## Tuning the volume per atom of Nb2AsP (Imm2) by biaxial strain in the (001) plane

This search concerns Nb2AsP (Imm2): which biaxial strain in the (001) plane gives a volume per atom of 17.08 Å³, within 0.03 Å³? Each run is an RPBE calculation in SIESTA. Only the settings -1, 0, +1 and +2 % are available, so the search is limited to these values.

The first run, at +1 %, gives 17.44 Å³. The current value is too high. From physics, stretching a crystal usually gives it more volume. That points us to -1 %, and the run gives 17.09 Å³. The value lies within the tolerance of the target, so no further runs are needed.